# Which of the crystals that contain titanium comes closest to the wanted density

Which of 15 crystals that contain titanium has a density of 9.96 g/cm³, within 0.30 g/cm³? To find out, we calculate the density for one candidate after another with PBEsol in CP2K 2026.2. The mean atomic mass is already known for every candidate and is listed below.

| candidate | structure | mean atomic mass (u) |
|---|---|---|
| TiSiC2 | P3m1 | 25 |
| Ti4Si3Ge | P2/m | 44 |
| Ti2Cd | I4/mmm | 69 |
| TiRuBi2O6 | C2/m | 66 |
| TiAl3 | Cmmm | 32 |
| HfTiSi2O8 | P3 | 34 |
| HfTi3Si2Ge2 | Pm | 65 |
| Ca2ZrTiO6 | Pmm2 | 32 |
| TiAl3 | Cu3Au type | 32 |
| TiPtGe | half-Heusler | 105 |
| Cs4TiSnCl12 | P4/mmm | 62 |
| HfTi2CN2 | Immm | 52 |
| Ti3SnO8 | P-4 | 33 |
| TiCo | CsCl type | 53 |
| TiTaN2 | P-3m1 | 64 |

Earlier results for crystals that contain titanium show that those with a higher mean atomic mass mostly have a higher density, and this guides which candidate to try next.

For TiRuBi2O6, the first candidate, the calculation yields 8.90 g/cm³. Below target. A candidate with a higher mean atomic mass is taken: Ti2Cd, mean atomic mass = 69 u, giving 6.52 g/cm³. For Ti2Cd the result went away from the target despite its mean atomic mass, a reminder that the rule of thumb is only rough. The search continues. Because the result is too low, we choose TiPtGe next, whose mean atomic mass of 105 u is higher. Its value is 9.96 g/cm³. That meets the target: TiPtGe gives 9.96 g/cm³, after three runs in total.